A target maximum zone-centre phonon frequency without LO shift among crystals that contain copper

Our search covers 15 crystals that contain copper. The target is a maximum zone-centre phonon frequency without LO shift of 499.33 cm⁻¹ with a tolerance of 10.00 cm⁻¹. Each step is one calculation with MACE-MPA-0 in MACE.

We start from values found in earlier calculations. The following table gives the mean nearest-neighbour distance for each candidate.

| candidate | mean nearest-neighbour distance (Å) |
|---|---|
| MgCu3O4 (P4/mmm) | 2.085 |
| KCuO (half-Heusler) | 2.565 |
| Al2CuRu (Cmme) | 2.561 |
| ZnCuPb2O6 (R3) | 2.077 |
| AlCu2Mo (P4/mmm) | 2.575 |
| Al2Ni2Cu (P3m1) | 2.405 |
| GaCuS2 (I-42d) | 2.317 |
| Ti3Cu (Cu3Au type) | 2.804 |
| GaCuSe2 (I-42d) | 2.443 |
| NiCu4Sn (C2) | 2.590 |
| Co4CuRu (C2/m) | 2.506 |
| ZrTiCu2 (P4mm) | 2.695 |
| CeGdCuO4 (Cmcm) | 2.177 |
| ZnCuO2 (P4/nmm) | 1.974 |
| ScGaCu2O4 (P-3m1) | 1.919 |

In earlier results for crystals that contain copper, crystals with a larger mean nearest-neighbour distance mostly show a lower maximum zone-centre phonon frequency without LO shift. The choice of candidate follows this trend.

1. We begin with ZrTiCu2. Its maximum zone-centre phonon frequency without LO shift comes out as 225.35 cm⁻¹.
2. We are below the target, so the next crystal should have a smaller mean nearest-neighbour distance. MgCu3O4 fits, with 2.085 Å, and gives 420.56 cm⁻¹.
3. The value is below the target. We therefore choose ZnCuO2, which has a smaller mean nearest-neighbour distance of 1.974 Å, and obtain 559.78 cm⁻¹.
4. From the last two points, a straight line gives a mean nearest-neighbour distance of about 2.022 Å for the target. We pick ZnCuPb2O6, whose mean nearest-neighbour distance of 2.077 Å is nearest, and obtain 496.11 cm⁻¹.

This is within the tolerance of the target, so this crystal is the one we were looking for.